## Finding the pressure that gives PbTe (rock salt) the wanted band gap

For PbTe (rock salt), we search for the pressure that gives a band gap of 0.94 eV, with a tolerance of 0.01 eV. The calculations use r2SCAN in GPAW 26.7.0. Runs can only be done at the following settings: 0, 0.5, 1 and 2 GPa.

At 1 GPa, our first calculation gives 0.99 eV. Too high so far. To see which way the value moves, we try 0.5 GPa and get 1.01 eV. A straight line through the last two runs reaches the target at about 2.25 GPa. The nearest setting available is 2 GPa, which gives 0.94 eV. This value is close enough to the target, and we stop after three runs.